We have 11 crystals that contain barium. We want one with a formation energy of -1.77 eV/atom, give or take 0.09 eV/atom. Each candidate is calculated separately with HSE06 in the unnamed plane-wave code. Each candidate has a known mean atomic mass. The following table lists them.

```
candidate               mean atomic mass (u)
BaSrPb2O6 (Imm2)                          74
Ba3Zr2HfO9 (P-3m1)                        61
BaNaTa2O6 (P4/mmm)                        62
BaSrAgSbO6 (I-4)                          55
Ba2Fe2Se2Cl2O (I4/mmm)                    70
BaSr3O8 (Immm)                            44
BaSrCa2Nb2O9 (P-3m1)                      42
BaCaGaRuO6 (F-43m)                        44
BaSrHf2O6 (Imm2)                          68
Ba3GaO (Pm-3m)                           100
Ba2Na4SrCaBi4 (C2/m)                     111
```

Earlier work on crystals that contain barium gives us a hint. If the mean atomic mass is higher, the formation energy is mostly higher as well. We follow this hint when choosing. First we calculate BaCaGaRuO6. The result is -2.02 eV/atom. This falls short of the target. Next we look for a higher mean atomic mass. We take Ba3Zr2HfO9, whose mean atomic mass is 61 u. It yields -3.43 eV/atom. With Ba3Zr2HfO9, we got further from the target. The rule of thumb did not work here. Other things besides the mean atomic mass matter. The search goes on. Since the result is too low, the next candidate has a higher mean atomic mass. We choose Ba3GaO (100 u) and obtain -1.17 eV/atom. The value lies above the target. The next candidate should have a lower mean atomic mass. BaSrPb2O6 has 74 u, and it gives -1.68 eV/atom. This crystal fits. The search is over.